# Search over pressure for a target volume per atom of SnP3 (R-3m)

For SnP3 (R-3m), the question was at which pressure its volume per atom would equal 19.47 Å³, within 0.10 Å³. It was answered with PET-MAD-S 1.6 calculations run in UPET. Runs were possible only at 0, 2, 4 and 8 GPa.

The starting point was 0 GPa, where the value came out as 20.86 Å³.
At this point the result was too high. It is known that pressure lowers the volume per atom, so the search moved to 4 GPa. This gave 19.47 Å³.
The target of 19.47 Å³ was reached at 4 GPa, with 19.47 Å³, after two runs.